## Which of the crystals of 5 elements has the wanted formation energy

Of 10 crystals of 5 elements, one is sought whose formation energy is -2.304 eV/atom, within 0.070 eV/atom. Runs use PBE in the unnamed plane-wave code, one candidate after another.

Values of mean nearest-neighbour distance for the candidates come from earlier calculations and are given below.

| candidate | mean nearest-neighbour distance (Å) |
|---|---|
| NaSc3HgSbAs3 (R3m) | 2.7300 |
| Al12Ni2Rh6Ir3Ru (Fmm2) | 2.5627 |
| Al2Ga2InAs2P3 (Cm) | 2.4291 |
| Al3In3SbAs3P2 (P31m) | 2.5191 |
| Ba3Ca3InBiO2 (P-4m2) | 2.7588 |
| HfSiGeSnO8 (Cmm2) | 1.8835 |
| ScAl2InCd2O8 (Pm) | 2.0019 |
| NbVZnCdO7 (P1) | 1.8308 |
| Al2Ga2SiGeO10 (P1) | 1.7647 |
| AlInHgTe2Se2 (C2) | 2.5805 |

For crystals of 5 elements, earlier results link a larger mean nearest-neighbour distance with a higher formation energy in most cases. That trend steers the choice of candidate.

For ScAl2InCd2O8, the first candidate, the formation energy is -2.190 eV/atom. Too high. The next candidate should have a smaller mean nearest-neighbour distance, so HfSiGeSnO8 (1.8835 Å) is tried. It gives -2.191 eV/atom. That is too high, so next comes a crystal with a smaller mean nearest-neighbour distance: NbVZnCdO7, at 1.8308 Å. It gives -2.077 eV/atom. For NbVZnCdO7, the result moved away from the target rather than towards it. Mean nearest-neighbour distance is therefore not the whole story. The search continues. Since the value is too high, Al2Ga2SiGeO10 is chosen for its smaller mean nearest-neighbour distance of 1.7647 Å. Its result is -2.322 eV/atom. This is the crystal in question, and the search ends.